At which biaxial strain in the (0001) plane does the density of AgBiO2 (R-3m) reach 7.54 g/cm³, within 0.01 g/cm³? Runs with PBE+D3(BJ) in SIESTA 5.4.2 answer this. Runs are restricted to 0, +0.5, +1 and +1.5 %, and the search is confined to these settings.

A first run at 0 % yields 7.67 g/cm³.

It is known that stretching a crystal usually lowers its density. Because the current value is too high, the next run used +0.5 % and obtained 7.62 g/cm³.

Drawing a straight line through the last two results puts the target near +1.30 %. The run at +1.5 %, the nearest setting, gives 7.54 g/cm³.

That result is within the tolerance, and the search stops after three runs.